The aim is to find the biaxial strain in the plane normal to [111] that gives Rh (fcc) a pressure of 6.8 GPa, within 0.7 GPa. This is worked out with a series of calculations using PBE in the unnamed plane-wave code. Only -1.67, +0.42, +0.83, +1.25, +1.67, +2.08 and +2.5 % are available as settings for the runs.

We start at +2.5 % and get -7.9 GPa.
The value so far is too low. Since stretching a crystal lowers the pressure in it, the next setting to try is +1.67 %, which gives -5.6 GPa.
Drawing a straight line through the last two results puts the target near -2.80 %. We take -1.67 %, the closest setting on offer, and get 6.9 GPa.
That is close enough, and the search ends.